## Searching crystals that contain indium for a wanted mean nearest-neighbour distance

Which of 12 crystals that contain indium has a mean nearest-neighbour distance of 2.40 Å, within 0.03 Å? We calculate the mean nearest-neighbour distance for one candidate at a time, with MACE-MPA-0 in MACE 0.3.16.

This table lists the known mean atomic mass of each candidate.

| candidate | structure | mean atomic mass (u) |
|---|---|---|
| GaIn5As6 | Cm | 91 |
| Ga2In2SbAs2P | Pmm2 | 84 |
| Al7InN8 | P4/mmm | 26 |
| ZnIn5 | R32 | 107 |
| Al3Ga4InO12 | P-3m1 | 33 |
| Al2GaIn3Sb6 | P31m | 100 |
| ScAl2InO6 | R32 | 31 |
| Y2AlInO6 | R3 | 42 |
| YScInN3 | Pm | 48 |
| Ga2InP3 | R3 | 58 |
| Al2InSb3 | P3m1 | 89 |
| InPd2Sb | Pmma | 112 |

Earlier results show a rule for crystals that contain indium: if the mean atomic mass is higher, the mean nearest-neighbour distance is mostly larger too. The choice follows this rule.

Starting with Al7InN8, we get a mean nearest-neighbour distance of 1.99 Å. Since the value is too low, the next candidate has a higher mean atomic mass: YScInN3 with 48 u, giving 2.31 Å. A straight line through the last two results puts the target at a mean atomic mass of about 54 u. Of the crystals left, Ga2InP3 (58 u) comes nearest, and it gives 2.42 Å. That is close enough to the target of 2.40 Å, so this crystal is the answer.